**Search for the biaxial strain in the (110) plane that gives Na3BrCl2 (I4/mmm) the wanted density**

For Na3BrCl2 (I4/mmm), the biaxial strain in the (110) plane was sought at which the calculated density equals 2.546 g/cm³ within 0.008 g/cm³. All runs used PBEsol in VASP. At 0, +1, +2 and +3 %, and at no other setting, runs could be performed.

At 0 %, the initial value is 2.611 g/cm³. It is known that stretching a crystal usually lowers its density. With the current value too high, +2 % is chosen next and yields 2.530 g/cm³. The target lies between the results at 0 % and +2 %, so the next run is at +1 %, between the two, and gives 2.571 g/cm³. No available setting meets the target. Between the neighbouring settings +1 % and +2 % the results bracket 2.546 g/cm³, but both lie outside the tolerance. Linear interpolation gives about +1.6 % for the target, and the closest result is that of +2 %, at 2.530 g/cm³.